Which of 11 crystals that contain oxygen has a band gap of 1.76 eV, within 0.10 eV? The band gap is calculated with HSE06+D3(BJ) in the unnamed plane-wave code, one candidate at a time. The calculations used structures previously relaxed with PBEsol. The mean atomic mass of each candidate is already known and is listed below.

| candidate | structure | mean atomic mass (u) |
|---|---|---|
| HfSnO4 | P-4m2 | 60.2 |
| BaCaTi2O6 | P4/mmm | 36.9 |
| LiNbO3 | R3c | 29.6 |
| Y2ScAlO6 | R3 | 34.6 |
| HfTiO4 | P-42_1m | 48.4 |
| Ga2O3 | C2/m | 37.5 |
| AgAu3O2 | R-3m | 121.8 |
| Al2O3 | R-3 | 20.4 |
| LiTaO3 | R3c | 47.2 |
| SnSiO4 | Cmmm | 35.1 |
| HfTiO4 | P-4m2 | 48.4 |

Among crystals that contain oxygen, those with a higher mean atomic mass have mostly had a smaller band gap in earlier results, and the search uses this as a guide.

First, HfSnO4 is calculated. Its band gap is 3.36 eV. The result is too high. The next candidate, AgAu3O2, has a higher mean atomic mass (121.8 u) and gives 1.81 eV. This lies inside the tolerance, which identifies this crystal as the one sought.